Target: a lattice parameter a of 3.066 Å for HfTiN2 (P4/mmm), to within 0.002 Å. Variable: pressure. Calculations: PET-OMAD-S, UPET. Calculations are available only at 0, 2.5, 5, 7.5 and 10 GPa.

Run 1: 0 GPa, result 3.094 Å. It is known that pressure usually shortens the lattice parameters. As the value so far is too high, the search continued with 5 GPa. The result was 3.076 Å. The straight line through the previous two results meets the target at roughly 7.8 GPa, so the next run is at 7.5 GPa, the closest setting available. It gives 3.067 Å. The deviation from the target 3.066 Å is within the tolerance, so the search stops here.